At which biaxial strain in the (001) plane does the phonon-limited electron mobility at 300 K normal to the strained plane of GaAs (zinc blende) reach 6968.4 cm²/(V s), within 100.0 cm²/(V s)? Calculations with PBEsol in Quantum ESPRESSO 7.5 answer this. The mobility also draws on other calculations: HSE06 bands from VASP, and GGA electron–phonon couplings from Quantum ESPRESSO. Runs are available only at -3, -2, -1 and 0 %.

The run at 0 % comes first and gives 9181.0 cm²/(V s). The starting setting lay at the limit of the range, and its value exceeded the target. All remaining candidates lay on one side of it. -1 % was tried next and gave 8708.2 cm²/(V s). The last step went the right way but not far enough, so the next run is at -3 %. It gives 6915.6 cm²/(V s). The value is close enough to the target, so no further run is needed. The search took three runs.

The complete sequence of runs is given in the following table.

| strain (%) | phonon-limited electron mobility at 300 K normal to the strained plane (cm²/(V s)) |
|---|---|
| 0 | 9181.0 |
| -1 | 8708.2 |
| -3 | 6915.6 |